In this exercise, we search 13 crystals of space group P4/mmm for one with a Young's modulus of 465.4 GPa, to within 20.0 GPa. Each candidate is calculated separately with PBEsol in VASP. From earlier calculations we already know the volume per atom of every candidate. Here they are:

| candidate | volume per atom (Å³) |
|---|---|
| AlCuIr2 | 13.04 |
| Al5Ni4Pt | 12.25 |
| BaNaZr2O6 | 14.42 |
| Y3Zn2Pd | 21.39 |
| NbMoSi4 | 13.85 |
| ScZrN2 | 11.47 |
| TiIr2W | 14.71 |
| CsKI2 | 50.53 |
| CoPdSi4 | 13.98 |
| Ba2ZrTiO6 | 13.66 |
| Ba2TeS | 37.16 |
| Cs3I2Br | 43.36 |
| ZrTaCN | 11.45 |

Earlier results tell us something useful here: among crystals of space group P4/mmm, the Young's modulus is mostly lower when the volume per atom is larger. The choice of candidates follows this trend. For Ba2TeS, our first candidate, the calculation gives 53.1 GPa. Since we are below the target, we move to a smaller volume per atom and try ScZrN2, with a volume per atom of 11.47 Å³. This gives 431.5 GPa. The value is too low, so we choose ZrTaCN, which has a smaller volume per atom of 11.45 Å³. The calculation gives 475.7 GPa. That is close enough to the target of 465.4 GPa, so the search ends with this crystal after three runs.